### Selecting among crystals that contain barium by maximum zone-centre phonon frequency without LO shift

This section looks for one among 9 crystals that contain barium with a maximum zone-centre phonon frequency without LO shift of 588.09 cm⁻¹, within 9.00 cm⁻¹. Candidates are calculated one at a time with SevenNet-0 in SevenNet. The table below lists the bulk modulus of each candidate. These values come from earlier calculations.

| candidate | bulk modulus (GPa) |
|---|---|
| Ba2ZrRuO6 (Fm-3m) | 157.3 |
| Ba4CaO5 (I4/mmm) | 57.4 |
| Ba2CaHf3O9 (P-3m1) | 164.8 |
| Ba2TaRuO6 (Fm-3m) | 148.8 |
| BaSnO3 (cubic perovskite) | 135.1 |
| BaSrPb2O6 (P4/mmm) | 100.6 |
| Ba3VGa3Si2O14 (P321) | 92.9 |
| BaGe2PbO6 (P4/mmm) | 147.4 |
| Ba2Hf3PbO9 (P4/mmm) | 164.1 |

Earlier results for crystals that contain barium show that those with a higher bulk modulus mostly have a higher maximum zone-centre phonon frequency without LO shift. This guides the choice. Ba2TaRuO6 is the first candidate. Its maximum zone-centre phonon frequency without LO shift is 730.04 cm⁻¹. This is too high. So the next candidate should have a lower bulk modulus. It is BaSrPb2O6, with a bulk modulus of 100.6 GPa. It gives 587.43 cm⁻¹. This crystal fits. Two runs were made in all.